A minimum direct gap of 3.8 eV is wanted, within 0.2 eV. The candidates are 13 crystals that contain silicon. Each is calculated in turn, with GLLB-SC in GPAW. Relaxation of the structures was done beforehand, with PBE.

The mean atomic mass of each candidate is available beforehand. It is shown here.

| candidate | structure | mean atomic mass (u) |
|---|---|---|
| ZrSiO4 | R-3m | 31 |
| Si4Sn | Cm | 46 |
| SiGe | R3m | 50 |
| Si3GeC2 | C222_1 | 30 |
| SiGe | Imm2 | 50 |
| ZrSi5C6 | P3m1 | 25 |
| Si2SnCO8 | C2 | 26 |
| HfSi2GeO8 | Pmmm | 36 |
| ZrSiC2 | Cm | 36 |
| SiGeO4 | I4_1md | 27 |
| Si5Sn | P3m1 | 43 |
| HfSi4GeN8 | I-4 | 34 |
| ZrSiO4 | I-4m2 | 31 |

It has been found for crystals that contain silicon that, where the mean atomic mass is higher, the minimum direct gap is mostly smaller. This guides the search. The first candidate is SiGeO4. Its minimum direct gap comes out as 4.9 eV. The value is too high. The next candidate, ZrSiO4 (R-3m), has a higher mean atomic mass (31 u). For it, 7.7 eV is obtained. The result for ZrSiO4 (R-3m) moved away from the target. This goes against the rule of thumb. So the mean atomic mass is not all that counts. The search is continued. Since the value is above the target, the next candidate has a higher mean atomic mass: Si4Sn at 46 u, giving 0.8 eV. This is too low. So a crystal with a lower mean atomic mass is taken next: HfSi2GeO8, with 36 u. It gives 3.9 eV. With this crystal, the search is complete after four runs.